This search looks for the pressure giving CoSi2 (fluorite) a density of 5.03 g/cm³, with a tolerance of 0.02 g/cm³. Each run is a PET-OMat-S calculation in UPET. The set-up allows 0, 5, 10 and 15 GPa only, so any answer has to come from one of these.

Starting at 5 GPa, the result is 5.08 g/cm³. Because pressure raises the density, and the current value is too high, 0 GPa is the setting to try next. It gives 4.97 g/cm³. Closing this one unmatched. 5 GPa is the closest result (5.08 g/cm³), but like its neighbour it sits outside the tolerance. Since 5.03 g/cm³ lies between the results for 0 GPa and 5 GPa, a straight-line estimate puts it at about 2.7 GPa.